The question is which of 12 films with (100) faces has an ionisation energy of 6.554 eV, within 0.100 eV. It is answered by calculating the ionisation energy of the candidates one by one, with PBEsol in VASP. The structures were not relaxed in these calculations. They had already been relaxed with PBE. Before the search is started, the known values of band gap for the candidates are listed, taken from earlier calculations.

| candidate | crystal structure | film | band gap (eV) |
|---|---|---|---|
| YAl3N4(100) | C2/m | 14.8 Å | 1.144 |
| HfO2(100) | Pca2_1 | 10.5 Å | 4.048 |
| Cd3TeSeS(100) | Imm2 | 4.4 Å | 1.596 |
| Si4Ge(100) | C2/m | 16.9 Å, H-capped | 0.796 |
| In2SeS(100) | Pmn2_1 | 8.2 Å | 1.286 |
| Sc2GeTe4(100) | I-4m2 | 8.9 Å | 0.573 |
| Al3AsN2(100) | Imm2 | 4.9 Å | 0.949 |
| Zn4CdTe5(100) | I-4m2 | 8.9 Å | 1.534 |
| Si2Ge3Sn(100) | I-4m2 | 8.2 Å, H-capped | 0.812 |
| ZrHfO4(100) | I-4m2 | 6.0 Å | 3.577 |
| SnO2(100) | rutile | 9.7 Å | 1.411 |
| Sr2HfTiO6(100) | I4/m | 11.3 Å | 2.935 |

The choice of candidates can be guided by earlier results for films with (100) faces. In those, the ionisation energy was mostly higher when the band gap was larger. A value of 4.817 eV is obtained for Sc2GeTe4(100), the first candidate. The value is too low. The next candidate is therefore Zn4CdTe5(100), whose band gap of 1.534 eV is larger, and 5.243 eV is found for it. The result lies below the target. For this reason Sr2HfTiO6(100) is taken next, as its band gap is larger (2.935 eV). A value of 6.142 eV is obtained. A linear estimate from the last two results gives a band gap of about 3.577 eV for the target. Among those left, ZrHfO4(100) is nearest with 3.577 eV. It gives 6.518 eV. With this crystal the target is reached, so no further candidates need to be calculated.